Task: search 14 crystals that contain germanium for a formation energy of -0.286 eV/atom within 0.040 eV/atom, running PW91 in VASP for one candidate at a time.

From earlier calculations, the candidates have the following values of volume per atom.

```
candidate	structure	volume per atom (Å³)
Si3Ge2C	P3m1	18.1
TaNi6SiGe	P-6	12.3
Cu3AuGe4	P2/m	17.1
Ge3Sn	Fmm2	28.7
ZnGeN2	Pna2_1	11.7
Si6GeSn	R3m	22.6
ZrGeO4	P-4m2	11.0
GeTe	R3m	28.2
Ge2Sn3C	P3m1	25.4
NaAlGe	P4/nmm	21.8
W2MoGe6	C222	15.6
SiGe	zinc blende	22.1
Pd6Si2Ge	P-6	14.8
Ge3N4	P6_3/m	13.0
```

Earlier results for crystals that contain germanium show that a larger volume per atom mostly goes with a higher formation energy. This guides the choice. The search begins with Si6GeSn, giving 0.084 eV/atom. This is too high, so a crystal with a smaller volume per atom comes next: Si3Ge2C, with a volume per atom of 18.1 Å³. It gives 0.344 eV/atom. With Si3Ge2C, the result departs from the target despite the rule of thumb. Volume per atom is therefore not everything, and we proceed. Since the value is too high, Ge3N4 follows, its volume per atom being smaller at 13.0 Å³. It yields -0.002 eV/atom. To bring the value down, we choose a smaller volume per atom. ZrGeO4 has 11.0 Å³ and gives -2.370 eV/atom. A straight line through the last two results puts the target at a volume per atom of about 12.8 Å³. Of the crystals left, TaNi6SiGe comes nearest (12.3 Å³), and it gives -0.262 eV/atom. This is the crystal sought, found after five runs.